Which of 12 crystals that contain hydrogen has a band gap of 4.139 eV, to within 0.200 eV? To answer this, the band gap is calculated candidate by candidate with HSEsol, using VASP. Before these calculations, the crystal structures had been relaxed with PBE. For every candidate the mean atomic mass is known in advance, and it is given in the table below.

<table>
<tr><th>candidate</th><th>mean atomic mass (u)</th></tr>
<tr><td>CuH (wurtzite)</td><td>32.3</td></tr>
<tr><td>CoH4Cl2O2 (Immm)</td><td>18.4</td></tr>
<tr><td>PrH3O3 (P6_3/m)</td><td>27.4</td></tr>
<tr><td>Cu2H2SO (Pm)</td><td>29.5</td></tr>
<tr><td>LaH3O3 (P6_3/m)</td><td>27.1</td></tr>
<tr><td>NaH6SeO6F (R3)</td><td>14.9</td></tr>
<tr><td>MgH4Cl2O2 (C2/m)</td><td>14.6</td></tr>
<tr><td>FeH4Cl2O2 (C2/m)</td><td>18.1</td></tr>
<tr><td>YH3O3 (P6_3/m)</td><td>20.0</td></tr>
<tr><td>CsH (CsCl type)</td><td>67.0</td></tr>
<tr><td>NaTeH6O6F (R3)</td><td>18.1</td></tr>
<tr><td>MnH4Cl2O2 (C2/m)</td><td>18.0</td></tr>
</table>

In earlier results for crystals that contain hydrogen, those with a higher mean atomic mass have mostly shown a smaller band gap, and the selection of candidates relies on this.

As the first candidate we take CuH. Its band gap comes out at 1.478 eV. Since the result lies below the target, we turn to a crystal with a lower mean atomic mass, namely MgH4Cl2O2 at 14.6 u. It gives 6.702 eV. From the last two results on a straight line, the target lies at about 23.3 u in mean atomic mass. The run on YH3O3 (20.0 u) gives 5.345 eV. By a straight line through the last two results, the target lies near a mean atomic mass of 24.8 u. LaH3O3 comes closest among the rest (27.1 u) and gives 5.197 eV. The result is above the target, so we continue with Cu2H2SO, a candidate with a higher mean atomic mass (29.5 u), and obtain 1.325 eV. This is too low, so the next candidate should have a lower mean atomic mass. We choose PrH3O3, whose mean atomic mass is 27.4 u, and obtain 4.269 eV. With this value inside the tolerance, the crystal sought has been found, and the search ends after six runs.